Of 8 crystals that contain iodine, one with a net spin moment per atom of 2.352 μB, within 0.090 μB, is sought. Each candidate is calculated in turn with PBE+U in VASP. Earlier calculations give the following values of volume per atom for the candidates.

\begin{tabular}{lrr}
\hline
candidate & structure & volume per atom (Å³) \\
\hline
LiNiI3O9 & P-1 & 15.18 \\
Eu4I6O & P6\_3mc & 35.81 \\
Li2CrI6O18 & P3 & 14.91 \\
Rb2MnI6O18 & R-3 & 16.86 \\
MnAg3I6O18 & P-1 & 15.50 \\
RbVI2O8 & P-1 & 17.63 \\
SrCrI6O18 & R3 & 15.83 \\
Na2CrI6O18 & P-1 & 15.26 \\
\hline
\end{tabular}

For crystals that contain iodine, earlier results indicate that volume per atom and net spin moment per atom mostly rise together: a larger volume per atom usually means a larger net spin moment per atom. The next candidate is picked on this basis.

1. Starting with LiNiI3O9, the net spin moment per atom comes out as 0.000 μB.
2. Too low, so a crystal with a larger volume per atom is next: RbVI2O8, with volume per atom 17.63 Å³. It gives 0.000 μB.
3. Below the target, so the choice moves to a larger volume per atom. Eu4I6O (35.81 Å³) gives 2.545 μB.

After three runs, the search ends without a match. The results and the search rule place the required volume per atom between 17.63 Å³ and 35.81 Å³, and none of the untried candidates falls in that range. The nearest value obtained is Eu4I6O's, 2.545 μB.